Among 12 crystals that contain strontium, one with a band gap of 0.970 eV, within 0.100 eV, is to be found. Candidates are calculated one by one with PBE in ABINIT 10.8.3.

Before the search, we gather the formation energy of each candidate from earlier calculations into a table.

| candidate | formation energy (eV/atom) |
|---|---|
| Ba3SrI4F4 (I4mm) | -2.932 |
| Sr2TiSnO6 (I4/m) | -2.641 |
| SrSnN2 (P4/nmm) | -0.238 |
| BaSr3I4F4 (I4mm) | -2.924 |
| SrMgS2 (R-3m) | -1.736 |
| SrMgZnN2 (P2/c) | -0.500 |
| SrSn2PbO6 (Fm-3m) | -1.694 |
| BaSrZrSnO6 (Pmmm) | -2.698 |
| Sr2ZrSnO6 (P4/mmm) | -2.675 |
| Sr2RuSnO6 (I4/m) | -1.922 |
| Sr2HfSnO6 (C2/m) | -2.762 |
| SrHfO3 (I4/mcm) | -3.334 |

We can be guided by a trend seen before in crystals that contain strontium: those with a higher formation energy mostly have a smaller band gap.

Our first choice is Sr2TiSnO6, which gives 2.866 eV.

Too high. We therefore choose SrSn2PbO6, whose formation energy is higher (-1.694 eV/atom), and find 1.017 eV.

We have found the crystal we were looking for, which ends the search.